## Which of the crystals of space group F-43m that contain nitrogen has the wanted density

Among 12 crystals of space group F-43m that contain nitrogen, we look for a density of 2.178 g/cm³ within 0.200 g/cm³. Candidates are run one after another, with PBE in the unnamed code. Known values of the mean atomic mass for the candidates:

| candidate | mean atomic mass (u) |
|---|---|
| MgSi4N | 25.1 |
| Mg5ZrN2 | 30.1 |
| La5N | 118.1 |
| Si5N | 25.7 |
| Mg4TiN | 26.5 |
| Ga2N | 51.2 |
| Ga5N | 60.4 |
| ZnSn4N | 92.4 |
| Ge6N | 64.3 |
| Li4SiN | 11.6 |
| ScAl4N | 27.8 |
| C5N | 12.3 |

Earlier results show a trend for crystals of space group F-43m that contain nitrogen. A higher mean atomic mass usually comes with a higher density. We choose candidates with this in mind.

First candidate: Li4SiN, with 0.927 g/cm³.

Below target. Mg5ZrN2 has a higher mean atomic mass, 30.1 u, and gives 2.233 g/cm³.

This crystal is the one we were looking for.